For BeTe (wurtzite), the biaxial strain in the (0001) plane is sought at which the density equals 4.93 g/cm³, with a tolerance of 0.01 g/cm³. The values are obtained from calculations with RPBE in GPAW. Results can be obtained at -1.5, -0.75, 0, +0.75 and +1.5 %, and at no other settings.

A first calculation is carried out at +0.75 % and returns 4.80 g/cm³. The result so far is too low. The relation that stretching a crystal usually lowers its density determines the side on which the search continues, and the calculation at -0.75 % yields 4.92 g/cm³. The value falls within the accepted tolerance, which brings the search to an end after two runs.